Which pressure brings Nb (bcc) to the desired Fermi velocity

For Nb (bcc), the aim was to find the pressure at which the Fermi velocity reaches 5.98 ×10⁵ m/s, to within 0.02 ×10⁵ m/s. The calculations were made with PBEsol in SIESTA. Please keep in mind that the runs are restricted to 0, 4, 8 and 16 GPa.

The calculation at 4 GPa, the first of the series, gave 5.86 ×10⁵ m/s. This value is too low. As one run does not show which way to go, I tried 8 GPa next, which gave 5.97 ×10⁵ m/s. With this result the target is met within the tolerance, after two runs.